For MgSiAs2 (I-42d), the biaxial strain in the (100) plane that gives a density of 3.52 g/cm³, within 0.01 g/cm³, is sought here with SevenNet-0 in SevenNet. Calculations can be carried out only at the following settings: -4.5, -3, -1.5 and 0 %.

Starting at 0 %, the result is 3.48 g/cm³. Because stretching a crystal usually lowers its density, a value that is too low indicates which side to search next. The choice is -1.5 %, giving 3.52 g/cm³. That result lies within the tolerance, so the search stops here after two runs.